Calculations with mBJ in VASP 6.6.1 are used to find the biaxial strain in the (0001) plane at which Zn2CdS3 (P3m1) has a minimum direct gap of 2.95 eV, to within 0.01 eV. The crystal structures had been relaxed with PBEsol before these calculations. At settings other than -1.6, -0.8, 0, +0.8 and +1.6 %, no runs could be done.

At 0 %, the first calculation gives 2.97 eV.

This lies above the target. To find out which way to go, a second run is made at -0.8 %, and it gives 2.92 eV. No available setting meets the target. The results for -0.8 % and 0 % enclose 2.95 eV, yet both lie outside the tolerance. Of these, 0 % comes closest with 2.97 eV. Interpolating in a straight line gives about -0.32 % for the setting that would match.